The question here was which of the 10 films with (11-20) faces reaches an ionisation energy of 5.77 eV to within 0.05 eV. I used PBE in VASP 6.6.1 and calculated the candidates one after the other. The table below lists the band gap of each candidate, taken from earlier calculations.

```
candidate          crystal structure             film  band gap (eV)
Zn5Te3Se2(11-20)                 R3m            4.3 Å            2.3
Sn2Pb3SeS4(11-20)                R3m            8.5 Å            1.1
Si3Ge(11-20)                     R3m  3.9 Å, H-capped            2.1
BeGeAs2(11-20)                   R3m            3.9 Å            0.9
ZnCd2S3(11-20)                  P3m1            8.1 Å            1.9
Mg4TeSe3(11-20)                  R3m            6.5 Å            2.3
SnPbSe2(11-20)                  R-3m            8.7 Å            0.9
LiAlO2(11-20)                   R-3m            9.8 Å            3.5
Pb3Te2Se(11-20)                P-3m1            4.6 Å            1.2
ZnCdTe2(11-20)                  P3m1            9.0 Å            1.7
```

My choice was guided by a trend in earlier results for films with (11-20) faces: those with a larger band gap mostly also have a higher ionisation energy.

1. I began the search with Zn5Te3Se2(11-20) and obtained 5.56 eV.
2. To bring the result up, I went to LiAlO2(11-20), which has a larger band gap (3.5 eV). Its result was 5.79 eV.

That meets the target of 5.77 eV within the tolerance, so this is the crystal I wanted, found after two runs.